**Screening crystals of the Cu3Au type by density**

Of 11 crystals of the Cu3Au type, we looked for one with a density of 9.50 g/cm³ to within 0.60 g/cm³, calculating the density with PBEsol in the unnamed code for one candidate at a time. The known mean atomic mass of all candidates is given below.

| candidate | mean atomic mass (u) |
|---|---|
| TiSi3 | 33.03 |
| TiCo3 | 56.17 |
| SnPt3 | 175.99 |
| Mn3Rh | 66.93 |
| HfSi3 | 65.69 |
| Ni3Ge | 62.18 |
| AlPt3 | 153.06 |
| Pt3Sn | 175.99 |
| ZrSi3 | 43.87 |
| Fe3Pt | 90.65 |
| ScAl3 | 31.48 |

For crystals of the Cu3Au type, a higher mean atomic mass had mostly come with a higher density in earlier results, so the search followed that trend.

First, AlPt3 was calculated and gave 17.48 g/cm³. Too high: the next choice was Mn3Rh, whose mean atomic mass was lower at 66.93 u. The result was 9.91 g/cm³. It met the target of 9.50 g/cm³, so no further crystals were examined.